Calculations with vdW-DF-C09 in SIESTA 5.4.2 were performed for one candidate at a time, in order to identify among 15 crystals of space group P-3m1 that contain sulfur one whose density is 3.970 g/cm³, within 0.200 g/cm³. Known values of mean atomic mass for the candidates are given in the table.

| candidate | mean atomic mass (u) |
|---|---|
| NbSn3S8 | 58.79 |
| Sn3Se2S | 91.02 |
| BaAg2S2 | 83.44 |
| Ga2Ge2S5 | 49.45 |
| Al2Ge2S5 | 39.95 |
| CdAg2S2 | 78.45 |
| PtSeS | 102.04 |
| Sc2GeSb2S7 | 52.54 |
| Ag2PbS2 | 97.41 |
| HfSeS | 96.51 |
| Sc2Zn2S5 | 42.33 |
| Ge5Se6S4 | 64.35 |
| Zn2Al2S5 | 38.34 |
| Ti2Se3S | 60.78 |
| Sc2Ge2S5 | 43.94 |

For crystals of space group P-3m1 that contain sulfur, earlier results indicate that the density is mostly higher where the mean atomic mass is higher. This was taken into account when the candidates were chosen.

The first candidate is Zn2Al2S5, whose density was calculated as 3.713 g/cm³. Too low a result led to the choice of a crystal with a higher mean atomic mass, namely Sc2Zn2S5 (42.33 u), which yielded 3.828 g/cm³. Since the result corresponds to the target of 3.970 g/cm³, this crystal was taken as the one sought.